### Finding the thickness of a film with (111) faces at which K2S (antifluorite) reaches a target electron affinity

Problem: for K2S (antifluorite), which thickness of a film with (111) faces brings the electron affinity to 1.14 eV within 0.01 eV? Each trial is a PBEsol calculation in VASP. The search is restricted to 4.2, 8.5, 12.7 and 17 Å, since no other settings can be run.

Start at 12.7 Å: the result is 1.10 eV. The value is below the target, but one point gives no direction. A second run at 4.2 Å gives 1.20 eV.

The results at 4.2 Å and 12.7 Å bracket the target. The next run is at 8.5 Å, in between, and gives 1.14 eV. Close enough to 1.14 eV, within the tolerance. Done.